At which share of In replaced by Ga does the band gap of InP (zinc blende) come to 1.40 eV, within 0.04 eV? Calculations with HSE06 in VASP give the answer. Before these calculations, all structures had been relaxed with r2SCAN. Results can be looked up for the settings 0, 25, 50, 75 and 100 %, but not for any intermediate setting.

A first calculation at 75 % yields 2.06 eV. This value is too high. With only one run we cannot tell in which direction to move, so we try 50 % next and get 1.78 eV.

A linear estimate from the last two runs puts the target near 16 %. We use the closest available setting, 25 %, and get 1.60 eV. The value moved toward the target, though not far enough. A run further on, at 0 %, gives 1.38 eV. This is within the tolerance, so the search stops here.